At which thickness of a film with (001) faces does the electron affinity of MgO (rock salt) come to 1.431 eV, within 0.020 eV? Calculations with HSE06@PBE in GPAW answer this. Structures were not relaxed with the method used here but earlier, with r2SCAN. Runs can only be set up at the following settings: 4.2, 6.3, 8.4 and 10.5 Å.

The search begins at 10.5 Å, which gives 1.297 eV.

Since the starting setting was an extreme one and its result came out too low, the search can only move in one direction. Trying 6.3 Å gives 1.436 eV. Since this is within the tolerance, no further runs are needed. In total the search took two runs.